Among 11 crystals that contain copper, we seek one with a transverse speed of sound of 2.7 km/s, allowing a deviation of 0.1 km/s. Each candidate is calculated separately with SevenNet-l3i5, using SevenNet 0.13.0.

The following table lists the candidates together with their volume per atom, which earlier calculations had already provided.

| candidate | structure | volume per atom (Å³) |
|---|---|---|
| Cu8Sb3As | P4mm | 15.980 |
| CoCuPt | P3m1 | 12.827 |
| Al6CoCu2Ag | P3m1 | 15.400 |
| Hf2CuPt | P4/mmm | 17.773 |
| TiFeCu2Se4 | I-42m | 22.350 |
| Sr2Cu2SeSF2 | P4mm | 17.911 |
| Al3In2CuO8 | Cm | 11.388 |
| CuAgGeS3 | Cm | 20.755 |
| GaCuS2 | P3m1 | 19.290 |
| CoCu5Sn6 | R-3 | 18.809 |
| Mg3Cd3Cu2O8 | Pmm2 | 11.312 |

For crystals that contain copper, earlier results show that the volume per atom and the transverse speed of sound mostly move in opposite directions, with a larger volume per atom usually meaning a lower transverse speed of sound. This pattern guided which candidates were tried.

1. The search begins with Sr2Cu2SeSF2, and the calculation gives 2.2 km/s.
2. The result is too low. A crystal with a smaller volume per atom is chosen next, namely Al6CoCu2Ag, with 15.400 Å³, and the calculation gives 2.6 km/s.

That result matches the target of 2.7 km/s, so this crystal is the one that was sought.